For Ru (hcp), we seek the pressure at which the mean nearest-neighbour distance comes to 2.6680 Å within 0.0020 Å, using GFN1-xTB calculations in tblite 0.8.0. Calculations are available only at 0, 2.5, 5, 7.5 and 10 GPa, so the answer must be chosen from these settings.

In the first run, at 0 GPa, the value obtained is 2.6863 Å. The value so far is too high. Since pressure usually brings the atoms closer together, the next run uses 5 GPa, which gives 2.6676 Å. This meets the target of 2.6680 Å within the tolerance, and no further runs are needed.